Goal: among 14 crystals that contain carbon, find one with a shear modulus of 79.65 GPa (tolerance 5.00 GPa). Each candidate is calculated separately in SevenNet at the SevenNet-l3i5 level.

Each candidate already has a calculated formation energy. These are:

```json
[
  {"candidate": "NdNi3C", "structure": "Pm-3m", "formation energy (eV/atom)": -0.09},
  {"candidate": "Zr5Al2C3", "structure": "R-3m", "formation energy (eV/atom)": -0.73},
  {"candidate": "Si5SnC6", "structure": "P31m", "formation energy (eV/atom)": -0.05},
  {"candidate": "VWCN", "structure": "Pmm2", "formation energy (eV/atom)": -0.55},
  {"candidate": "Zr3Ti3In2C2", "structure": "P4mm", "formation energy (eV/atom)": -0.57},
  {"candidate": "Hf2Ti2CN3", "structure": "R-3m", "formation energy (eV/atom)": -1.57},
  {"candidate": "HfMoC", "structure": "P3m1", "formation energy (eV/atom)": -0.45},
  {"candidate": "Si3GeC2", "structure": "Cm", "formation energy (eV/atom)": 0.13},
  {"candidate": "Ti4P2C", "structure": "P-62m", "formation energy (eV/atom)": -1.17},
  {"candidate": "In2CO", "structure": "R-3m", "formation energy (eV/atom)": 0.02},
  {"candidate": "ZnCr4SiC2", "structure": "P-6m2", "formation energy (eV/atom)": -0.20},
  {"candidate": "In2CO", "structure": "P-6m2", "formation energy (eV/atom)": -0.19},
  {"candidate": "Si2Ge2PbC", "structure": "Imm2", "formation energy (eV/atom)": 0.30},
  {"candidate": "TiTaVC3", "structure": "P3m1", "formation energy (eV/atom)": -0.69}
]
```

Among crystals that contain carbon, a higher formation energy mostly goes with a lower shear modulus, according to earlier results. The choice follows this. Starting with NdNi3C, the shear modulus comes out at 28.86 GPa. The result is below target. Next comes Zr3Ti3In2C2, whose formation energy is lower at −0.57 eV/atom, and it gives 55.77 GPa. Linear estimate: target at a formation energy near −1.00 eV/atom. Of the remaining candidates, Ti4P2C at −1.17 eV/atom comes closest. Result: 77.83 GPa. This crystal fits the target, and the search ends after three runs.